Calculations with PBE+D3(BJ) in GPAW 26.7.0 are used to find out which biaxial strain in the (001) plane brings the mean nearest-neighbour distance of AlHO2 (Pmn2_1) to 1.367 Å, to within 0.002 Å. It should be kept in mind that runs are possible only at -1.5, 0, +1.5 and +3 %.

Starting at +1.5 %, the calculated value is 1.372 Å.

At this stage the value is too high. Since stretching a crystal usually moves its atoms apart, the search moved to 0 %, and the calculation there gave 1.363 Å.

The target of 1.367 Å lies between the results for 0 % and +1.5 %, which are neighbouring settings, but neither result is within the tolerance. The closest is 0 %, with 1.363 Å. A straight line between the two results reaches the target at about +0.7 %.